**Target band gap: a search through crystals that contain silver**

The question was which of 14 crystals that contain silver came to a band gap of 0.335 eV, within 0.040 eV. Candidates were calculated one after the other with PBEsol in SIESTA. Before these runs, the structures had been relaxed using HSE06. Known beforehand, the mean atomic mass of each candidate is listed below.

```
candidate      structure  mean atomic mass (u)
Cd2Ag4GeSnS8          Pm                  69.0
Zn2GaAgSe4         I-42m                  78.0
AlAgSe2            I-42d                  73.2
Ag2SiSe3          Cmc2_1                  80.1
Zn4AlGaAg2Se8       Amm2                  75.4
VAg3Te4            P-43m                 110.6
InAgSeS              R3m                  83.4
CdAg2SnS4         Pmn2_1                  71.9
GaAg2BS4             I-4                  53.1
Zn2AlAgSe4         I-42m                  72.7
ScAgSeS              R3m                  66.0
CdAg2SiTe4           I-4                 108.3
InAg2BS4             I-4                  58.7
CdAg2GeS4         Pmn2_1                  66.1
```

The next candidate was chosen using earlier results for crystals that contain silver, in which a higher mean atomic mass mostly came with a smaller band gap.

The first crystal calculated was CdAg2SiTe4, with a result of 0.653 eV. Result too high. Moved to a higher mean atomic mass with VAg3Te4 (110.6 u): 0.333 eV. The value fell within the tolerance, so the search ended with this crystal.